# Finding the biaxial strain in the (110) plane for a set electronic permittivity in RbCl (CsCl type)

This entry finds the biaxial strain in the (110) plane at which the electronic permittivity of RbCl (CsCl type) reaches 2.73, within 0.01. Calculations with PBEsol in VASP supply each value. Runs are possible at -2.4, -1.2, 0, +1.2 and +2.4 % only.

Starting at 0 %, the calculation gives 2.75. The value is too high, and a single run gives no direction, so the next run uses +2.4 %. It yields 2.71. A linear estimate from the last two runs puts the target near +1.2 %. The run at +1.2 %, the closest setting available, gives 2.73. With this result inside the tolerance, the search concludes after three runs.